We have 11 crystals of three elements. We want one whose maximum atomic spin moment is 7.16 μB, give or take 0.20 μB. The maximum atomic spin moment comes from PBE+U calculations in VASP, one crystal after another.

We already know the volume per atom of every candidate from earlier calculations. Here they are.

<table>
<tr><th>candidate</th><th>volume per atom (Å³)</th></tr>
<tr><td>FePO4 (P2_1/c)</td><td>14.4</td></tr>
<tr><td>Cs4Ni2O5 (C2/c)</td><td>22.8</td></tr>
<tr><td>CoCu2F4 (P4_122)</td><td>14.1</td></tr>
<tr><td>Gd5Ga2As (Amm2)</td><td>26.7</td></tr>
<tr><td>Ta2Mn4O9 (P-3c1)</td><td>12.1</td></tr>
<tr><td>Mn9Zn3O16 (C2)</td><td>11.4</td></tr>
<tr><td>Eu2AgSi3 (Fddd)</td><td>23.3</td></tr>
<tr><td>Gd6Zn16Cu7 (I-42m)</td><td>17.3</td></tr>
<tr><td>Gd3Pt7B2 (R-3m)</td><td>16.9</td></tr>
<tr><td>Rb2V4O7 (P-31m)</td><td>13.8</td></tr>
<tr><td>InNi3F7 (Imma)</td><td>13.1</td></tr>
</table>

Earlier results for crystals of three elements show that a larger volume per atom mostly goes with a larger maximum atomic spin moment. This guides the choice.

The first candidate is FePO4. Its maximum atomic spin moment comes out at 4.32 μB. Since the result is too low, we choose a crystal with a larger volume per atom. This is Cs4Ni2O5, at 22.8 Å³. Its result is 1.97 μB. This is further from the target, not closer. So volume per atom does not explain everything. The search continues after Cs4Ni2O5. Since the result is too low, we choose a crystal with a larger volume per atom. This is Gd5Ga2As, at 26.7 Å³. Its result is 7.07 μB. So the search ends with this crystal, close enough to 7.16 μB.